### Crystals that contain silver: matching a target maximum zone-centre phonon frequency without LO shift

Target: a maximum zone-centre phonon frequency without LO shift of 224.3 cm⁻¹, within 10.0 cm⁻¹. The candidates are 10 crystals that contain silver. Their maximum zone-centre phonon frequency without LO shift is calculated one by one with PET-OMAD-S in UPET. Each candidate's mean atomic mass is given in the following table.

```
candidate          mean atomic mass (u)
TiAlAgIr (F-43m)                     94
AlAgS2 (P3m1)                        50
La2ZnAg4Pb (R-3m)                   123
In2Ag2Sn (Cm)                       113
AgIrRu2 (Pmmm)                      126
LiAgS2 (Pnnm)                        45
Al8Cu4AgIr3 (Cm)                     72
Ag2SbPS4 (C2/m)                      62
InAg6Pb (P4/mmm)                    121
AgPtMo6 (Pm-3)                      110
```

Earlier results for crystals that contain silver show a trend. Those with a higher mean atomic mass mostly have a lower maximum zone-centre phonon frequency without LO shift. This guides the choice. The rule applies only to crystals that contain silver.

The first candidate is Ag2SbPS4. Its maximum zone-centre phonon frequency without LO shift comes out at 298.4 cm⁻¹. The result is above the target. So a crystal with a higher mean atomic mass comes next: Al8Cu4AgIr3, at 72 u. It yields 413.0 cm⁻¹. Against the rule of thumb, Al8Cu4AgIr3 moved the value away from the target. The mean atomic mass does not settle everything. The search carries on. Since the value exceeds the target, the search turns to a crystal with a higher mean atomic mass, namely AgIrRu2 (126 u). The result is 221.9 cm⁻¹. The match is found. The search ends here, after three runs.